# Target lattice parameter b for SnPI (Cm) and the share of I replaced by Br that gets there

Aim: find the share of I replaced by Br at which SnPI (Cm) has a lattice parameter b of 7.738 Å, within 0.010 Å. The runs use PBEsol in the unnamed plane-wave code. Runs can only be done at 0, 25, 50, 75 and 100 %. Nothing in between is available.

At 75 % the calculation returns 7.561 Å.

As the value is too low and a single run gives no direction, the next run is at 50 %. It comes out at 7.672 Å.

The last two runs, joined by a straight line, point to roughly 35 %. Running at 25 %, the nearest available, gives 7.738 Å.

That is near enough to 7.738 Å. Search finished after three runs.